Which of the crystals that contain fluorine has the wanted maximum zone-centre phonon frequency without LO shift

Which of 13 crystals that contain fluorine has a maximum zone-centre phonon frequency without LO shift of 402.65 cm⁻¹, within 30.00 cm⁻¹? The maximum zone-centre phonon frequency without LO shift is calculated with PBE+D3(BJ) in VASP, one candidate at a time. For each candidate the volume per atom is already known from earlier calculations:

| candidate | structure | volume per atom (Å³) |
|---|---|---|
| SbOF | Pnma | 16.436 |
| MgB2F8 | P-3m1 | 11.968 |
| RbCdF3 | cubic perovskite | 17.869 |
| GeF4 | I4/mmm | 12.685 |
| ZrHfCl4F4 | P2 | 22.483 |
| BeBrF | Ima2 | 21.540 |
| Ti2BrN2F | Pmm2 | 14.820 |
| TaPF8 | Cmmm | 15.613 |
| Br2Cl3F3 | Cm | 23.304 |
| CsNaF2 | R-3m | 19.295 |
| SrBiS2F | P4/nmm | 22.575 |
| SbOF | P2_1/c | 15.649 |
| BiTeF | P6_3mc | 26.692 |

Earlier results for crystals that contain fluorine show that those with a larger volume per atom mostly have a lower maximum zone-centre phonon frequency without LO shift. This guides the choice.

We begin with TaPF8. Its maximum zone-centre phonon frequency without LO shift comes out as 666.79 cm⁻¹. Too high. A larger volume per atom should help, so the next candidate is CsNaF2, with a volume per atom of 19.295 Å³. It gives 266.48 cm⁻¹. The linear estimate from the last two results is a volume per atom of about 18.043 Å³. Of the crystals left, RbCdF3, at 17.869 Å³, is nearest, and it gives 403.76 cm⁻¹. This is the crystal we were looking for, so the search ends here.